### Identifying a crystal among crystals of two elements with a required minimum direct gap

The aim is to find, among 9 crystals of two elements, a crystal whose minimum direct gap is 2.08 eV to within 0.20 eV. Candidates are calculated one after another using HSEsol in the unnamed plane-wave code. The geometries were not optimised in these runs but taken from relaxations performed with LDA. Known values of mean atomic mass for the candidates are listed in the following table.

```
candidate,mean atomic mass (u)
CO2 (P6_222),14.7
SnO2 (rutile),50.2
CO2 (P6_422),14.7
Ga2O3 (R-3c),37.5
SnS2 (Fd-3m),60.9
Al2O3 (R-3c),20.4
CO2 (P4_12_12),14.7
SiO2 (rutile),20.0
Y2O3 (R-3c),45.2
```

For crystals of two elements, previous results indicate that the minimum direct gap is mostly smaller where the mean atomic mass is higher. The choice of candidates is guided accordingly. CO2 (P6_222) is calculated first. Its minimum direct gap is 8.72 eV. Being too high, the last result points to a higher mean atomic mass. SnO2, with 50.2 u, is calculated next and gives 2.96 eV. On a linear estimate from the last two results, a mean atomic mass of roughly 55.6 u is required. The nearest remaining candidate is SnS2, at 60.9 u, which yields 2.03 eV. This crystal therefore meets the requirement, and the search concludes after three runs.